At which strain along [001] under uniaxial stress does the band gap of Mg2SiGeO6 (Cm) come to 1.215 eV, within 0.007 eV? We answer this with r2SCAN calculations in VASP 6.6.1. At present, runs can be done only at -1.5, -0.75, 0, +0.75 and +1.5 %.

The first result, at 0 %, is 1.173 eV.

The value is too low. With one run the direction is unknown, so we try +0.75 %, which gives 1.215 eV.

The result meets the target of 1.215 eV within tolerance, and the search is complete.